We want to find, among 13 crystals that contain silicon, a crystal whose volume per atom is 27.36 Å³, allowing 0.70 Å³. The volume per atom is calculated for one candidate after another with optB88-vdW in SIESTA.

For every candidate we already have the mean atomic mass, and the table gives it.

| candidate | structure | mean atomic mass (u) |
|---|---|---|
| NbIrSi | Pnma | 104.40 |
| HfSiO4 | I4_1/amd | 45.10 |
| CoSi2 | fluorite | 38.37 |
| Si2GeN4 | Pm | 26.40 |
| MnSi | CsCl type | 41.51 |
| SiO2 | Pccn | 20.03 |
| NiPt3Si2Ge2 | Pm | 105.67 |
| SiSe2 | Cc | 62.01 |
| Si4Ge2PbC3 | R3m | 50.08 |
| ZnCu2SiTe4 | I-42m | 91.37 |
| Ti6Nb2Si7Ge | Pmmm | 46.39 |
| ZnSiO3 | R-3 | 28.29 |
| Si3Sn | P-4m2 | 50.74 |

We are guided by earlier results for crystals that contain silicon, in which those with a higher mean atomic mass mostly show a larger volume per atom. The search begins with SiO2, whose volume per atom turns out to be 13.78 Å³. Too low. The next candidate, SiSe2, has a higher mean atomic mass of 62.01 u and gives 27.55 Å³. The search is complete after two runs, since this crystal meets the requirement.